At which pressure does the volume per atom of FeCl3 (ReO3 type) come to 24.8 Å³, within a tolerance of 0.2 Å³? To answer this, a series of PBE calculations was run in VASP. Calculations are available only at 0, 2, 4, 6 and 8 GPa, so the answer can be given only in terms of these settings.

The first run, at 0 GPa, gives 26.8 Å³. The value obtained so far is too high, and since pressure lowers the volume per atom, the next run was placed at 4 GPa, which gave 24.9 Å³. This lies within the tolerance of the target, and the search therefore ends here.